**Crystals that contain sulfur with a prescribed shear modulus**

The question is which of 9 crystals that contain sulfur has a shear modulus of 15 GPa, within 1 GPa. The shear modulus is calculated with SevenNet-0 in SevenNet, one candidate at a time.

The formation energy of each candidate, known from earlier calculations, is listed below.

| candidate | formation energy (eV/atom) |
|---|---|
| CdAg2GeSe2S2 (Fmm2) | -0.3280 |
| Si2P2S (Cmc2_1) | -0.3127 |
| NaH6SO6F (R3) | -1.1600 |
| Ge2Se3S (C2) | -0.2872 |
| Hg2SeS (Cm) | -0.1651 |
| Mg6Te3SeS2 (Cm) | -1.1017 |
| Hg6SeS5 (P3m1) | -0.1402 |
| Cd6TeSeS4 (P3m1) | -0.5935 |
| Cd3Hg3Se2S4 (Cm) | -0.3881 |

Earlier results for crystals that contain sulfur show that those with a higher formation energy mostly have a lower shear modulus. The choice of candidate follows this rule.

For Hg2SeS, the first candidate, the shear modulus comes out as 11 GPa.

This result is too low, so a crystal with a lower formation energy is taken next: Cd6TeSeS4, with a formation energy of -0.5935 eV/atom. It gives 13 GPa.

A straight line through the two latest results suggests a formation energy near -1.0219 eV/atom. The remaining crystal closest to it is Mg6Te3SeS2 (-1.1017 eV/atom), with a result of 14 GPa.

With this value inside the tolerance, the search is complete after three runs.